We look among 14 films with (110) faces for an ionisation energy of 6.97 eV, within 0.20 eV. The ionisation energy is computed for a single candidate at a time, using HSE06 in VASP. A separate method, LDA, was used earlier to relax the crystal structures. Earlier calculations give the band gap of each candidate. The table lists them.

```
candidate         crystal structure                    film  band gap (eV)
Zn2Ge2BiAs3(110)                  –  8 Å, Bi at the surface            0.6
ScInN2(110)                  P4/mmm                   9.0 Å            1.1
ZnSe(110)               zinc blende                   5.9 Å            2.8
Cs2NaScF6(110)                Fm-3m                  12.1 Å            7.8
ScAlN2(110)                  P4/mmm                  12.8 Å            2.3
GaAs(110)                      Pa-3                   9.7 Å            0.9
TiO2(110)                  I4_1/amd                   5.3 Å            4.5
BeSe(110)               zinc blende                   9.0 Å            3.0
AlP(110)                zinc blende                   5.8 Å            1.1
CdO(110)                zinc blende                  14.2 Å            1.3
Ga2S3(110)                     Imm2                  13.7 Å            3.5
AlSb(110)               zinc blende                  19.5 Å            1.2
GaCuSe2(110)                  I-42d                   7.8 Å            2.2
InAlN2(110)                   I-42d                   8.2 Å            2.1
```

Earlier results for films with (110) faces show a pattern. Those with a larger band gap mostly have a higher ionisation energy. This guides the choice of the next candidate.

For GaCuSe2(110), the first candidate, the ionisation energy is 5.77 eV.

Too low. Ga2S3(110) has a larger band gap, namely 3.5 eV, so it comes next. It gives 7.11 eV.

That is close enough to 6.97 eV. The search among the crystals ends here.